To identify, among 9 crystals of two elements, a crystal with a density of 5.46 g/cm³ to within 0.50 g/cm³, r2SCAN+D3(BJ)-ATM calculations in the unnamed code are carried out for one candidate after another.

Each candidate's mean atomic mass is known from the outset and appears in the table that follows.

```json
[
  {"candidate": "Pt2Si (I4/mmm)", "mean atomic mass (u)": 139.4},
  {"candidate": "GeS2 (P4_2/nmc)", "mean atomic mass (u)": 45.6},
  {"candidate": "AlPd7 (Fm-3m)", "mean atomic mass (u)": 96.5},
  {"candidate": "CaCl2 (R-3m)", "mean atomic mass (u)": 37.0},
  {"candidate": "Ga2S3 (Cc)", "mean atomic mass (u)": 47.1},
  {"candidate": "Cu3Sn (P6_3/mmc)", "mean atomic mass (u)": 77.3},
  {"candidate": "ZnS (zinc blende)", "mean atomic mass (u)": 48.7},
  {"candidate": "PdPt2 (I4/mmm)", "mean atomic mass (u)": 165.5},
  {"candidate": "TiAu4 (I4/m)", "mean atomic mass (u)": 167.1}
]
```

The choice is guided by earlier results for crystals of two elements, in which the density is mostly higher where the mean atomic mass is higher. We begin with CaCl2, which gives 2.24 g/cm³. The next candidate, Cu3Sn, has a higher mean atomic mass, namely 77.3 u, since the last result was too low. Its value is 9.25 g/cm³. On a linear estimate from the last two results, the target corresponds to a mean atomic mass of roughly 55.5 u. The closest remaining candidate is ZnS, at 48.7 u, which yields 4.18 g/cm³. No crystal meeting the target of 5.46 g/cm³ was found. On the basis of the results and of the rule by which candidates were chosen, its mean atomic mass ought to lie between 48.7 u and 77.3 u. None of the untried candidates falls there, and the closest result, that of ZnS, was 4.18 g/cm³.